The question to be answered is at which strain along [0001] under uniaxial stress the volume per atom of Se (P3_121) reaches 24.435 Å³, within 0.006 Å³. It is answered by calculations with PBE+D3(BJ) in Quantum ESPRESSO 7.5. Calculations can be carried out at the following settings only: -1, 0, +1 and +2 %.

First, the calculation is carried out at +1 %. The result is 24.345 Å³. A value below the target is obtained, and a second point is needed to see the trend. At +2 %, the result is 24.309 Å³. Drawing a straight line through the two most recent results places the target at about -1.5 %. The calculation is carried out at -1 %, the setting closest to this, giving 24.439 Å³. The result agrees with the target within the tolerance, so the search is stopped after three runs.